AlGa2BAs4 (Pm): the strain along [100] under uniaxial stress that gives a uniaxial stress of 0.88 GPa within 0.10 GPa is sought. Each run uses MACE-MPA-0 in MACE. The available settings are -1.5, -0.75, +0.75 and +1.5 %, and no others can be run.

Run 1: -1.5 %, result -1.04 GPa. As more stretching needs more tensile stress, a value that is too low calls for a step toward +0.75 %. That run gives 0.57 GPa.

Drawing a line through the last two results gives about +1.18 %. At +1.5 % the result is 1.14 GPa. The target of 0.88 GPa is bracketed by the neighbouring settings +0.75 % and +1.5 %, yet both results miss the tolerance. The nearer one is +1.5 %, giving 1.14 GPa. A straight line between them reaches 0.88 GPa at about +1.16 %. No available setting meets the target.

The table below lists every run from this entry in order of execution.

```
strain (%)  uniaxial stress (GPa)
-1.5                        -1.04
0.75                         0.57
1.5                          1.14
```